# How the strain along [110] under uniaxial stress was adjusted to set the band gap of ScAlInN3 (I4mm)

For ScAlInN3 (I4mm), we looked for the strain along [110] under uniaxial stress at which the band gap was 0.89 eV, give or take 0.01 eV. We ran PW91 in GPAW 26.7.0 at one setting after another. The structures used here came from an earlier relaxation with PBEsol. We could only run calculations at -1, 0, +1 and +2 %, so we limited the search to these settings.

We began with a run at 0 %, which gave 0.82 eV. That was too low. To learn which way the value changed, we ran a second calculation at -1 %, which gave 0.79 eV. Using a linear estimate from the last two runs, we expected the target at about +2.3 %. The run at +2 %, the nearest available setting, gave 0.89 eV. That was close enough, and the search ended here.